At what pressure is the change in volume per atom of Zn2HgSn (F-43m) equal to -5.54 %, within 0.20 %? PBEsol calculations in GPAW give the answer. Runs are possible only at the following settings: 1, 2, 3 and 4 GPa.

First run: 1 GPa, result -1.55 %. Starting at the extreme setting left a value that is too high. Every remaining setting lies on one side. The next run uses 2 GPa and gives -2.96 %. A straight line through the two latest runs points to about 3.8 GPa. The run at 4 GPa, closest to it, gives -5.45 %. The target is met at 4 GPa, with -5.45 %.